The question is which of 9 crystals of space group Aem2 reaches a density of 5.8 g/cm³, give or take 0.1 g/cm³. Each candidate gets its own r2SCAN calculation in VASP.

The table below gives the mean atomic mass for all candidates, known in advance.

| candidate | mean atomic mass (u) |
|---|---|
| Cu2HgSnTe4 | 119.60 |
| GaHg | 135.16 |
| CdCu2SnTeSe3 | 90.34 |
| Cu2HgGeTe4 | 113.84 |
| CdAg2SiTe4 | 108.33 |
| Cu2HgSiTe4 | 108.27 |
| Mg2AlAgS4 | 38.96 |
| Zn2AlCuTe4 | 91.46 |
| CdSiAs2 | 72.58 |

Here's a helpful pattern: among crystals of space group Aem2, the mean atomic mass and the density tend to rise together. A higher mean atomic mass mostly means a higher density.

We begin with GaHg and get a density of 9.8 g/cm³. Too high. Next is CdSiAs2, whose mean atomic mass is lower at 72.58 u, and it gives 5.0 g/cm³. From a straight line through the last two results, the target sits at about 83.01 u in mean atomic mass. Nearest of the remaining candidates is CdCu2SnTeSe3 (90.34 u), which gives 5.8 g/cm³. That matches the target of 5.8 g/cm³ within the tolerance, so this crystal is the one we wanted.